We are given 12 crystals that contain germanium and wish to find one whose formation energy lies within 0.030 eV/atom of -0.139 eV/atom. The formation energy is computed for a single candidate at a time, with PBE in CP2K.

The following table lists the volume per atom of the candidates, as found in earlier calculations.

```json
[
  {"candidate": "YCu2SiGe (I4mm)", "volume per atom (Å³)": 16.6},
  {"candidate": "GeSnSb4Se8 (Cm)", "volume per atom (Å³)": 29.7},
  {"candidate": "HgGeO3 (R-3c)", "volume per atom (Å³)": 11.4},
  {"candidate": "Ti3VSi2Ge2 (Pmmm)", "volume per atom (Å³)": 15.1},
  {"candidate": "PdRuGe (half-Heusler)", "volume per atom (Å³)": 16.5},
  {"candidate": "Si2GePbN4O2 (P1)", "volume per atom (Å³)": 14.5},
  {"candidate": "BaAlGeH (P3m1)", "volume per atom (Å³)": 21.9},
  {"candidate": "Si3Ge5Sn2 (R3m)", "volume per atom (Å³)": 25.1},
  {"candidate": "Ti3Pt3SiGe2 (I-4m2)", "volume per atom (Å³)": 17.7},
  {"candidate": "GeSn3O8 (P2)", "volume per atom (Å³)": 11.9},
  {"candidate": "GeSnO3 (cubic perovskite)", "volume per atom (Å³)": 13.4},
  {"candidate": "Sc3AlGe (Pm-3m)", "volume per atom (Å³)": 25.3}
]
```

We are guided by earlier results for crystals that contain germanium: within this group, a larger volume per atom mostly goes with a higher formation energy.

Starting with GeSnO3, the calculation gives -0.851 eV/atom. Too low, so a larger volume per atom is wanted. We take BaAlGeH (21.9 Å³), which yields -0.525 eV/atom. Since the value is too low, we choose Sc3AlGe, with a larger volume per atom of 25.3 Å³, and obtain -0.137 eV/atom. With this result we have found the crystal sought, and the search ends.